The question was at which share of Mn replaced by Mg the lattice parameter a of MnNi2Sn (Heusler) would reach 6.107 Å, within 0.005 Å, and we answered it with SevenNet-0 calculations in SevenNet 0.13.0. Only the settings 0, 25, 50, 75 and 100 % are admissible for the calculations.

We opened with a run at 25 %. It returned 6.079 Å. The value so far was too low. One point could not tell us the direction, so a second run at 0 % was needed, and it gave 6.051 Å. The linear estimate from the last two runs put the target at about 50 %, so we went to 50 %, the nearest available setting. That gave 6.107 Å. So we had hit the target within the tolerance and stopped.